Using PBEsol in Quantum ESPRESSO 7.5, we calculate the elastic constant C44 of 12 crystals of two elements, one at a time, until we find one at 55.07 GPa within 6.00 GPa.

From earlier calculations, we already know the mean nearest-neighbour distance of each candidate. The table below lists these values.

```
candidate    structure  mean nearest-neighbour distance (Å)
WP             WC type                                 2.45
YCu5            P6/mmm                                 2.53
K3Bi             Fm-3m                                 3.70
GeTe         rock salt                                 2.95
RbI          CsCl type                                 3.77
TiN          NiAs type                                 2.10
CuCl       zinc blende                                 2.29
MgHg         CsCl type                                 2.98
CsI          CsCl type                                 3.90
CdAu3       Cu3Au type                                 2.91
Ta3Au            Pm-3n                                 2.66
WSi2            P6_222                                 2.56
```

Earlier results for crystals of two elements show that those with a larger mean nearest-neighbour distance mostly have a lower elastic constant C44. We use this to guide the choice among the candidates. First up is MgHg. Its elastic constant C44 is 25.03 GPa. That is too low, so next we take a crystal with a smaller mean nearest-neighbour distance: Ta3Au, whose mean nearest-neighbour distance is 2.66 Å. It gives 45.62 GPa. Joining the last two results with a straight line points to a mean nearest-neighbour distance of about 2.51 Å. Among the remaining crystals, YCu5 is closest with 2.53 Å. It yields 53.52 GPa. That makes this crystal the one we wanted, and the search is done.